We want the pressure at which the band gap of SiO2 (P4_12_12) comes to 7.70 eV, give or take 0.02 eV. Calculations with HSE06@PBE in GPAW should tell us. All structures used here come from an earlier relaxation with PBEsol. For this study, runs are limited to 0, 1.5, 3 and 6 GPa, with nothing in between.

Our first run is at 6 GPa. It comes out at 7.82 eV. Run one was already at the end of the range, and the value was too high. That leaves one direction to go, so the next run used 3 GPa. Result: 7.70 eV. Good enough: it is inside the tolerance band around 7.70 eV, so no further runs are needed.